### Screening crystals of four elements by effective electron mass

Goal: find which of 9 crystals of four elements has an effective electron mass of 0.344 mₑ, within 0.030 mₑ. We calculate the effective electron mass one candidate at a time with r2SCAN in VASP.

Each candidate's band gap is known from previous calculations and listed below.

```
candidate            band gap (eV)
Sr2YFeO6 (Fm-3m)               0.7
Hf2SiSnO8 (Pmmm)               2.6
AlIn4As4P (Imm2)               0.6
Sr3Zr2HfO9 (P4/mmm)            4.0
ZrHfSn2O8 (P-1)                3.3
Zn2Hg2SnS5 (Imm2)              0.9
BaSr2Nb2O8 (R3m)               5.0
ZrHf2SiO8 (P-42m)              4.4
CuSiPS (R3m)                   0.4
```

For crystals of four elements, past results show band gap and effective electron mass mostly rising together: a larger band gap, a larger effective electron mass. That steers the search.

First candidate: Sr2YFeO6, with an effective electron mass of 0.998 mₑ.

Too high, so we chose CuSiPS, with a smaller band gap of 0.4 eV. It gives 0.335 mₑ.

This one fits 0.344 mₑ within the tolerance, so the search ends here after two runs.